The search seeks, among 9 films that contain hydrogen, one with an ionisation energy of 4.517 eV to within 0.070 eV, calculating each candidate in turn with LDA in VASP. Structures had previously been relaxed with PBEsol. From earlier calculations, the candidates have the following band gaps.

```
candidate        crystal structure                     film  band gap (eV)
SrCaH4(010)                 Pmc2_1                   13.9 Å          2.637
Sr2Ca2H7Br(010)                  –  14 Å, Br at the surface          2.858
CuH(11-20)                wurtzite                    7.1 Å          0.749
CaH2(110)                 fluorite                    5.7 Å          1.118
Rb4HCl3(110)                P4/mmm                   16.1 Å          2.772
BaTlSiH(11-20)                P3m1                   11.3 Å          0.295
Sr2Ca2H7Cl(010)                  –  14 Å, Cl at the surface          2.836
Sr2Ca2H7F(010)                   –   14 Å, F at the surface          2.685
SrCdSnH2(11-20)               P3m1                   11.9 Å          0.323
```

Candidates are selected according to a trend among films that contain hydrogen: earlier results show that a larger band gap mostly goes with a higher ionisation energy.

For Sr2Ca2H7Br(010), the first candidate, the ionisation energy comes out as 5.962 eV. To lower the result, CuH(11-20), with a smaller band gap of 0.749 eV, is calculated next: 4.797 eV. The value is too high. SrCdSnH2(11-20) is calculated next, because its band gap of 0.323 eV is smaller. The result is 4.479 eV. This crystal is therefore the one sought, and the search ends.